**Searching sheets that contain sulfur for a given electron affinity**

The target is an electron affinity of 5.1 eV, with a tolerance of 0.1 eV, among 9 sheets that contain sulfur. Each candidate is calculated separately with PBEsol in VASP. These runs start from structures that had already been relaxed with PBE.

The band gap of each candidate is already known from earlier calculations:

```
candidate  band gap (eV)
WMoS4                1.7
Si4SeS7              3.1
Sn2Pb2SO3            1.8
Sn2Se3S              0.8
Hf2Se3S              0.7
PbSnS2               1.2
InS                  1.9
ZrMoS4               0.0
As2S3                2.2
```

Among sheets that contain sulfur, a larger band gap has mostly gone with a smaller electron affinity in earlier results, so the next candidate is chosen accordingly. I started with As2S3 and got an electron affinity of 3.8 eV. The last result lies below the target. Going to a smaller band gap, the choice is PbSnS2 with 1.2 eV, giving 3.2 eV. PbSnS2 broke the rule of thumb and moved the result away from the target, so more than the band gap is involved. The search continues. To bring the value up, the next candidate has a smaller band gap: ZrMoS4 (0.0 eV). The result is 6.2 eV. Drawing a straight line through the last two results gives a band gap of roughly 0.4 eV. The closest remaining match is Hf2Se3S at 0.7 eV, with a result of 5.1 eV. This is close enough to 5.1 eV, and the search ends here after four runs.